To find the pressure at which BiFeO3 (R3c) attains a band gap of 0.771 eV, within 0.020 eV, we performed a series of PBE calculations with GPAW. Since runs are possible only at 0, 2.5, 5, 7.5 and 10 GPa, the answer is restricted to these values.

The search started from 5 GPa, which gives a value of 0.934 eV. The result lies above the target. Because one run alone does not indicate the direction of change, we carried out a second calculation at 2.5 GPa, which yields 1.008 eV. From a linear estimate through the previous two runs, the target should lie at about 10.5 GPa. The closest setting that can be used is 10 GPa, and it gives 0.774 eV. The result is thus within the tolerance, and the search concluded after three runs in total.